# Finding the biaxial strain in the (10-10) plane that gives LuCuSn (P6_3mc) a target volume per atom

Using vdW-DF-C09 in SIESTA 5.4.2, we looked for the biaxial strain in the (10-10) plane at which the volume per atom of LuCuSn (P6_3mc) equals 20.34 Å³ to within 0.04 Å³. Because runs can only be done at -1.6, -0.8, 0, +0.8 and +1.6 %, the question has to be settled at one of these settings.

The search begins at 0 %, where the value is 19.90 Å³. Our current value is too low. Physics points the way here: stretching a crystal usually gives it more volume. Following that, we moved to +1.6 % and obtained 20.32 Å³. With that, the result sits within the tolerance of the target, and the search closes after two runs.